The search covers 10 crystals that contain cadmium and seeks a mean nearest-neighbour distance of 2.28 Å, within 0.02 Å. Each step is one PET-OMAD-S calculation in UPET. Already known for every candidate is its mean atomic mass:

| candidate | structure | mean atomic mass (u) |
|---|---|---|
| Zn3CdP8 | C222 | 46.4 |
| ZnCd5Te6 | P3m1 | 116.1 |
| BeCd4Te3Se2 | Cm | 99.9 |
| TiZnCdSe4 | I-4 | 77.4 |
| HgCdTe2 | P6_3mc | 142.1 |
| ZnCdHgSe3 | Imm2 | 102.5 |
| CdO | CsCl type | 64.2 |
| Cd3TeS2 | P3m1 | 88.2 |
| LiCdSn | P6_3/mmc | 79.4 |
| Zn2CdSe2S | Cm | 72.2 |

Earlier results for crystals that contain cadmium show that those with a higher mean atomic mass mostly have a larger mean nearest-neighbour distance. This guides the choice.

First candidate: HgCdTe2, with 2.82 Å. To lower the result, the next crystal has a lower mean atomic mass: CdO, 64.2 u, giving 2.50 Å. The value exceeds the target, so the choice moves to a lower mean atomic mass. Zn3CdP8 (46.4 u) gives 2.29 Å. This crystal meets the target 2.28 Å, and the search ends.